### Locating a desired band gap among crystals of space group I-42m

Among 11 crystals of space group I-42m, one with a band gap of 3.1 eV, within 0.1 eV, was searched for by calculating candidates one by one with AM05 in VASP.

Known values of the mean atomic mass for all candidates are given in the following table.

\begin{tabular}{lr}
\hline
candidate & mean atomic mass (u) \\
\hline
Mg2AlCuSe4 & 57 \\
LaLuAl2O6 & 46 \\
LuScAl2O6 & 37 \\
ZnCu2GeSe4 & 73 \\
Cu3SbS4 & 55 \\
CaZr2PbO6 & 53 \\
ZnCu2SiTe4 & 91 \\
CaTi2PbO6 & 44 \\
BaSrZr2O6 & 50 \\
Zn2GaCuTe4 & 97 \\
CdCu2GeSe4 & 79 \\
\hline
\end{tabular}

Guided by earlier results for crystals of space group I-42m, candidates were chosen on the basis that a higher mean atomic mass mostly goes with a smaller band gap among them. For CdCu2GeSe4, the first candidate, the calculated band gap is 0.0 eV. With the value below the target, we turned to LuScAl2O6, whose mean atomic mass is lower at 37 u, giving 3.1 eV. Accordingly, this is the crystal being sought, found after two runs.